The task is to find, among 11 crystals of space group Cc, one with a formation energy within 0.0500 eV/atom of -0.3292 eV/atom. Each candidate requires a separate PBEsol calculation in SIESTA. Earlier calculations give the following values of mean nearest-neighbour distance for the candidates.

```
candidate  mean nearest-neighbour distance (Å)
Al2Ga2CO4                                 1.84
TiAl2WSn2                                 2.71
WMoN2                                     2.15
Cu2GeSe3                                  2.40
InCuTeS                                   2.41
TiAlWSn3                                  2.77
MgCd3Te4                                  2.79
RuWN2                                     2.04
PdAsP                                     2.33
AlGaTeS2                                  2.36
SiGeN2O                                   1.71
```

Rule from earlier results, limited to crystals of space group Cc: a larger mean nearest-neighbour distance mostly goes with a higher formation energy. This rule guides the choice. Run 1: Cu2GeSe3, -0.1347 eV/atom. Since the value lies above the target, PdAsP is chosen for its smaller mean nearest-neighbour distance of 2.33 Å. It yields -0.3190 eV/atom. This is the crystal sought. The search is complete after two runs.